For Y6ScGaN8 (P2/m), the goal is a volume per atom of 13.302 Å³ within 0.050 Å³, and PET-OMAD-S calculations in UPET 0.3.1 are used to find the biaxial strain in the (001) plane that achieves it. Runs were possible at -2.4, -1.2, 0, +1.2 and +2.4 % and at no other settings, which limits the question to these points.

A first calculation at -2.4 % gives 12.851 Å³.

The value so far was too low. Because stretching a crystal usually gives it more volume, the next run used 0 %, which gave 13.312 Å³.

The value is therefore acceptable, and the search concludes after two runs in total.

By interpolation between the runs, the setting for exactly 13.302 Å³ is about -0.05 %.